Selecting one of the films with (001) faces by its electron affinity

Which of the 10 films with (001) faces has an electron affinity within 0.09 eV of 4.19 eV? I calculated the candidates in turn with PBEsol, using Quantum ESPRESSO 7.5. The band gap of each candidate is known from earlier calculations and is listed below.

```
candidate	crystal structure	film	band gap (eV)
MgC2(001)	I4/mmm	8.4 Å	2.3
ZrO2(001)	Pnma	6.5 Å	3.5
ScNbO4(001)	P2/c	10.1 Å	3.1
Mg2Cd3O5(001)	–	12 Å, Mg at the surface	0.5
TiGeO4(001)	P-42_1m	17.6 Å	1.5
Sr2TiO4(001)	I4/mmm	6.3 Å	1.9
MgS(001)	rock salt	12.9 Å	2.7
SrHfO3(001)	Pnma	5.7 Å	3.3
AlN(001)	rock salt	18.2 Å	3.4
PbSe(001)	rock salt	18.3 Å	0.7
```

Earlier results for films with (001) faces show that those with a larger band gap mostly have a smaller electron affinity, and this is used to guide the choice of candidates.

The calculation for SrHfO3(001), the first candidate, gives 2.04 eV. That is too low, so the next candidate should have a smaller band gap: TiGeO4(001), at 1.5 eV. It gave 4.25 eV. With this result, the crystal sought has been found, after two runs.